### Target minimum direct gap for Bi3SbTe6 (single layer): search over biaxial strain in its plane

The biaxial strain in its plane is sought at which Bi3SbTe6 (single layer) has a minimum direct gap of 1.13 eV, to within 0.01 eV. The minimum direct gap is calculated with PBE using SIESTA 5.4.2. All structures were relaxed with PBEsol before these calculations. Runs can be performed at -2.4, -1.2, 0, +1.2 and +2.4 %, and at no other setting.

The search starts at 0 %, with a result of 1.19 eV. The value is too high. One run does not indicate the direction, so a second run follows at +1.2 %, giving 1.16 eV. The linear estimate from the last two runs is about +2.4 %. The run is made at +2.4 %, the nearest available setting, and gives 1.13 eV. This lies within the tolerance of the target value, and the search ends here.